Search over the pressure for SrO (rock salt), target density 5.46 g/cm³, tolerance 0.03 g/cm³. Method PBEsol, program VASP 6.6.1. Runs can be set up at 0, 4, 8, 12 and 16 GPa. Intermediate settings are not possible.

First run at 12 GPa: 5.63 g/cm³. Current value: too high. Since pressure raises the density, the next setting is 4 GPa. Result: 5.29 g/cm³. The last two runs, joined by a straight line, put the target near 8.0 GPa. At 8 GPa, the nearest setting, the result is 5.47 g/cm³. The target was 5.46 g/cm³, and this result is within tolerance. Done.